Screening crystals of space group I4_1/amd for a target basal-plane Drude plasma energy

We searched among 14 crystals of space group I4_1/amd for one with a basal-plane Drude plasma energy of 8.3 eV, within 0.3 eV, calculating the basal-plane Drude plasma energy with PBEsol in the unnamed plane-wave code for one candidate at a time. Values of the Fermi velocity for all candidates are available from earlier calculations and are listed below.

```
candidate	mean Fermi velocity (×10⁵ m/s)
Si	12.836
LiAg	8.881
Sn	12.921
Al	13.799
TiAl	3.081
NbAl	4.373
NbIn	3.230
CuPt	2.859
TiAg	2.515
AlPt	9.931
AlAg	10.050
NbCu	2.859
PtRh	3.813
AgPt	3.274
```

For crystals of space group I4_1/amd, a higher Fermi velocity has mostly been found alongside a higher basal-plane Drude plasma energy in earlier results, which informed the order in which candidates were examined. The search started with AgPt, whose basal-plane Drude plasma energy comes out as 4.3 eV. As the value lies below the target, the search continued with LiAg, which has a higher Fermi velocity of 8.881 ×10⁵ m/s and gives 6.3 eV. This is below the target, so we turned to a crystal with a higher Fermi velocity, namely Sn (12.921 ×10⁵ m/s), which gives 9.4 eV. Going by a linear estimate through the last two results, the target lies at a Fermi velocity near 11.487 ×10⁵ m/s. Among the remaining crystals, Si is closest with 12.836 ×10⁵ m/s, and it gives 10.6 eV. The value for Si departs further from the target, against the expected trend, so the Fermi velocity evidently does not determine the outcome on its own. We nevertheless continued the search. As the value lies above the target, the search continued with AlPt, which has a lower Fermi velocity of 9.931 ×10⁵ m/s and gives 6.6 eV. A straight line through the last two results puts the target at a Fermi velocity of about 11.166 ×10⁵ m/s. Of those left, AlAg comes nearest (10.050 ×10⁵ m/s), and it gives 8.3 eV. The crystal thus meets the target of 8.3 eV within the tolerance and is the one the search was aimed at.